Finding the biaxial strain in the (001) plane that gives ZnCu2SiS4 (Pmn2_1) a chosen minimum direct gap

The question is which biaxial strain in the (001) plane brings the minimum direct gap of ZnCu2SiS4 (Pmn2_1) to 1.91 eV, within 0.01 eV. Calculations with PBE in SIESTA 5.4.2 answer it. These calculations start from structures relaxed with PBEsol. The set of possible settings is limited to -3.6, -2.4, -1.2 and 0 %.

The search starts at 0 %. The result is 1.69 eV. The first setting lay at the edge of the range. The resulting value was too low. The search could only continue in one direction. It continued with −1.2 %. The value there is 1.79 eV. The linear estimate from the last two runs is about −2.6 %. The closest setting on offer is −2.4 %. The result is 1.87 eV. The value improved but still misses the target. The search moves on to −3.6 % and gets 1.91 eV. The value falls inside the tolerance. The search took four runs in all.

All runs appear below in the order in which they were made.

```
strain (%)	minimum direct gap (eV)
0	1.69
-1.2	1.79
-2.4	1.87
-3.6	1.91
```